Problem: at which biaxial strain in the (001) plane does the volume per atom of ZrSiS (P4/nmm) reach 15.793 Å³, to within 0.050 Å³? We answer this with MACE-MPA-0+D3(BJ) calculations in MACE 0.3.16. Keep in mind that calculations are available only at -2.4, -1.2, 0, +1.2 and +2.4 %, so the answer has to be one of these settings.

Starting at +1.2 %, we find 16.569 Å³.

So far the result is too high. Recall that stretching a crystal usually gives it more volume. Following that, we try −1.2 % next and obtain 16.024 Å³.

From the last two runs, a linear estimate gives roughly −2.2 %. The closest available choice is −2.4 %, where we find 15.763 Å³.

This meets the target of 15.793 Å³ within the tolerance, so no further runs are needed.